The aim is the biaxial strain in the (010) plane at which the mean nearest-neighbour distance of TiVSi4 (Amm2) comes to 2.4871 Å, within 0.0020 Å. The runs use PBEsol in VASP. Only the settings -2.4, -1.2, 0, +1.2 and +2.4 % can be computed.

At -2.4 %, the first run yields 2.4541 Å. It is known that stretching a crystal usually moves its atoms apart. The value so far is too low, so the search continues with -1.2 %, which yields 2.4603 Å. Still short of the target after a step in the right direction. Going on to 0 % gives 2.4677 Å. A straight line through the two latest results meets the target near +3.1 %, so the next run uses +2.4 % and gives 2.4860 Å. This is within the tolerance, so the search ends.